Runs with PBE in CP2K are to find the strain along [0001] under uniaxial stress at which the minimum direct gap of SnC (P6_3mc) is 1.682 eV, within 0.020 eV. Geometries come from an earlier relaxation with PBEsol. Settings other than -1.2, 0, +1.2 and +2.4 % cannot be run.

At 0 % the result is 1.613 eV. The value is below target. One run does not show which way to go, so +2.4 % is tried next, giving 1.341 eV. The last step moved away from the target, so −1.2 %, on the other side, is tried. It gives 1.679 eV. That meets the target of 1.682 eV within tolerance after three runs. Search complete.